**Selection of a crystal with a target minimum direct gap from crystals of four elements**

Calculations with r2SCAN in the unnamed plane-wave code are used to identify which of 13 crystals of four elements has a minimum direct gap of 5.211 eV, within 0.200 eV. The candidates are treated one at a time. Earlier calculations provide the mean nearest-neighbour distance for each candidate, as given in the following table.

```
candidate   structure  mean nearest-neighbour distance (Å)
Ba2ZrTiO6       Fm-3m                                2.181
CaMgC2O6          R-3                                1.474
ScZnGaO4          R3m                                1.964
Ga2In2AsP3        R3m                                2.422
GaIn2AsP2          Cm                                2.450
ScGaB2O6          R-3                                1.514
BaSrTi2O6        Pmm2                                2.060
Lu2ScAlO6        C2/m                                1.973
SrSc2TiO6      P4/mmm                                2.124
La2ScAlO6        C2/m                                2.026
Ba2HfTiO6      P4/mmm                                2.177
CaCdC2O6          R-3                                1.495
Cs2BiSbO4          C2                                2.266
```

The choice is guided by earlier results for crystals of four elements, in which those with a larger mean nearest-neighbour distance mostly have a smaller minimum direct gap.

The first crystal calculated is BaSrTi2O6, with the result 2.670 eV. This is too low, so a crystal with a smaller mean nearest-neighbour distance is taken next: ScGaB2O6, whose mean nearest-neighbour distance is 1.514 Å. It gives 5.136 eV. Having reached the target after two runs, the search ends with this crystal.